We want the share of Ga replaced by In at which AlGa2Sb2As (Cm) has a volume per atom of 28.07 Å³, give or take 0.20 Å³. The runs below use PBE in CP2K. You can't pick an arbitrary value here. Runs are possible only at 0, 25, 50, 75 and 100 %.

A first calculation at 50 % comes out at 30.09 Å³.
Too high, but a single run doesn't show the trend. A second run at 100 % gives 32.16 Å³.
From the last two results, a straight line hits the target at roughly 1 %. The nearest setting, 0 %, gives 28.12 Å³.
That is within the tolerance, so the search stops here.